## Searching crystals that contain titanium for a target density

Here the aim was a density of 9.0 g/cm³, within 0.2 g/cm³, among 12 crystals that contain titanium. Each candidate was calculated in turn at the SCAN level in VASP 6.6.1. For every candidate, the mean atomic mass is available beforehand, as listed below.

```
candidate   structure  mean atomic mass (u)
ZrHfTiGeO8        I-4                  43.2
TiN               R3m                  30.9
TiTaSi2          Pmmm                  71.2
Ti2AlC            R3m                  33.7
BaTiS3            R3m                  56.3
TiAl           P4/nmm                  37.4
TiC2           P6/mmm                  24.0
SrTiO3         I4/mcm                  36.7
BaSrTiNbO6      F-43m                  46.2
TiTaNb2C2        P3m1                  73.1
Ti2NiPtSi2     Pmn2_1                  67.6
TiWSi2          P-6m2                  72.0
```

The choice of the next candidate was based on earlier results for crystals that contain titanium, in which a higher mean atomic mass mostly accompanies a higher density.

Starting with TiN, we obtain a density of 5.4 g/cm³.

The result falls short of the target. Moving to a higher mean atomic mass, we calculated Ti2NiPtSi2 (67.6 u) and obtained 8.2 g/cm³.

Next, TiTaNb2C2 was chosen for its higher mean atomic mass of 73.1 u, since the previous value was too low. It yields 8.9 g/cm³.

With this result within the tolerance, the crystal meets the target of 9.0 g/cm³, and no further candidates were examined.